# Screening of crystals that contain rhodium for a target net spin moment per atom

Among 10 crystals that contain rhodium, which one reaches a net spin moment per atom of 1.05 μB within 0.05 μB? LDA calculations in VASP 6.6.1 test one candidate at a time. All structures come from an earlier relaxation with PBEsol.

From earlier calculations, the candidates have the following values of density of states near the Fermi level:

| candidate | DOS within 0.2 eV of the Fermi level (states/eV per atom) |
|---|---|
| Mn2GaRh (P4/mmm) | 0.957 |
| FeRh (CsCl type) | 1.227 |
| CoRh (P3m1) | 1.450 |
| Fe2CoRh (Cmmm) | 1.141 |
| CoRh (R-3m) | 1.383 |
| CoRh (WC type) | 1.493 |
| Co2Rh (Immm) | 1.846 |
| Fe4Co3Rh (P4/mmm) | 1.001 |
| MnRh2Sn (Heusler) | 0.582 |
| CoPt2Rh (C2/m) | 1.561 |

Among crystals that contain rhodium, a higher density of states near the Fermi level has mostly gone with a smaller net spin moment per atom in earlier results, and the search uses this as a guide.

Starting with Fe2CoRh, the result is 2.06 μB.

Too high, so the search moves to a higher density of states near the Fermi level. The choice is Co2Rh, with 1.846 states/eV per atom, which gives 1.08 μB.

The result lies within the tolerance, so this crystal is the one sought. The search took two runs.